Task: pick out, from 12 crystals of space group R3c, one with a lattice parameter a of 5.038 Å (within 0.020 Å). The lattice parameter a comes from LDA runs in the unnamed plane-wave code, one crystal per run.

The mean atomic mass of each candidate is known in advance. Here it is.

```
candidate,mean atomic mass (u)
LiNbO3,29.6
TiInO3,42.1
TiAlO3,24.6
TiGaO3,33.1
TiVO3,29.4
AlInO3,38.0
YTiO3,37.0
ScAlO3,24.0
VAlO3,25.2
NaNbO3,32.8
BiFeO3,62.6
AlGaO3,28.9
```

For crystals of space group R3c, earlier results link mean atomic mass and lattice parameter a. Where the mean atomic mass is higher, the lattice parameter a is mostly larger too. That steers the search.

1. We begin with YTiO3. It gives 5.389 Å.
2. That is too high. So we pick a crystal with a lower mean atomic mass: ScAlO3, whose mean atomic mass is 24.0 u. It gives 5.019 Å.

That is the crystal we wanted. It took two runs.